The target is a volume per atom of 13.425 Å³ ± 0.070 Å³ for La2MoN2O2 (P-6m2). The pressure is varied, and each setting is evaluated with PBEsol in VASP 6.6.1. Calculations are available only at 0, 5, 10 and 20 GPa.

The first run, at 5 GPa, gave 14.396 Å³. It is known that pressure lowers the volume per atom. Because the current value is too high, 10 GPa was chosen next, and it yielded 14.026 Å³. Joining the last two results by a straight line puts the target at roughly 18.1 GPa. At 20 GPa, the nearest available setting, the result was 13.398 Å³. The required value of 13.425 Å³ is reproduced within the tolerance. No further settings were tried.